Mean nearest-neighbour distance of BaO2 (I4/mmm) as a function of strain along [110] under uniaxial stress

This section finds the strain along [110] under uniaxial stress giving BaO2 (I4/mmm) a mean nearest-neighbour distance of 1.896 Å, within 0.001 Å, using PBE calculations in the unnamed plane-wave code. The data set contains runs at -1.5, 0, +1.5 and +3 % and at no other settings.

At 0 %, the first calculation yields 1.900 Å. Above target, direction unknown. Next run at +3 %: 1.892 Å.

From the last two points, a straight line predicts the target at about +1.5 %. Running at +1.5 %, the nearest available value, gives 1.896 Å. That lies within the tolerance, so no further runs are made.

The following table lists every run described above, in order of execution.

| strain (%) | mean nearest-neighbour distance (Å) |
|---|---|
| 0 | 1.900 |
| 3 | 1.892 |
| 1.5 | 1.896 |